The search covers 14 crystals of space group Amm2 for a band gap of 2.2 eV, within 0.1 eV. Each candidate is run separately with PBEsol in Quantum ESPRESSO. Structures come from an earlier relaxation with PBE.

The mean atomic mass of each candidate is already known:

```
candidate,mean atomic mass (u)
Sr2Zr2Se5S,78.46
GeSnO3,47.87
NbPb2BiO6,81.23
ZrHfTi2Se8,83.10
Ta2MoCN2,82.98
Ba2ScNbO6,50.85
ZrHfTi2S8,51.83
Sr2Zr2TeSe5,88.01
Al4SbAs3,56.81
ZrHfTiCN2,59.60
ZrHfTi2O8,41.12
ScNbGe2O6,37.91
Ba3Ti2PbO9,57.26
CaBe3O4,16.39
```

For crystals of space group Amm2, earlier results suggest that the band gap is mostly smaller where the mean atomic mass is higher, so the choice follows the mean atomic mass.

The search starts with Al4SbAs3, which gives 0.7 eV.

The result is too low. Next comes ScNbGe2O6, whose mean atomic mass is lower (37.91 u). It gives 2.9 eV.

From the last two results, a straight line points to a mean atomic mass near 43.92 u. ZrHfTi2O8 is nearest among those left, with 41.12 u, and gives 2.4 eV.

This is too high. The next candidate should have a higher mean atomic mass. GeSnO3, at 47.87 u, gives 0.9 eV.

Outcome: none. By the search rule and the results so far, the mean atomic mass should lie between 41.12 u and 47.87 u. No remaining candidate has a mean atomic mass in that interval. The nearest value came from ZrHfTi2O8 (2.4 eV).